Here is how I found the biaxial strain in the (001) plane at which B3AsN2 (I-4m2) has a strain normal to the plane of 0.3 %, to within 0.1 %. All runs were done with PBE in VASP 6.6.1. I should add that I can only run the calculations at -1.6, -0.8, +0.8 and +1.6 % and at nothing in between.

My starting point was +1.6 %, and the result there was −0.8 %. Since the value was too low and a crystal that is stretched in a plane usually gets thinner across it, the sensible next step was +0.8 %. It gave −0.4 %. A straight line through the last two runs reaches the target at about −0.60 %, and the nearest setting available is −0.8 %, which gave 0.4 %. Since this lies within the tolerance, the search was complete after three runs.